Runs with WC in GPAW 26.7.0 are used to find the biaxial strain in the (110) plane at which TaCu3S4 (P-43m) has a volume per atom of 19.540 Å³, to within 0.080 Å³. Calculations are available only at the following settings: -3, -1.5, 0, +1.5 and +3 %.

At +3 %, the first run yields 21.105 Å³. As the result to date is too high, and because stretching a crystal usually gives it more volume, the search moves to 0 %. This gives 20.291 Å³. A linear estimate from the last two runs puts the target at about −2.8 %. The closest setting available is −3 %, and it gives 19.506 Å³. The result agrees with the target of 19.540 Å³ within the tolerance, so the search stops here.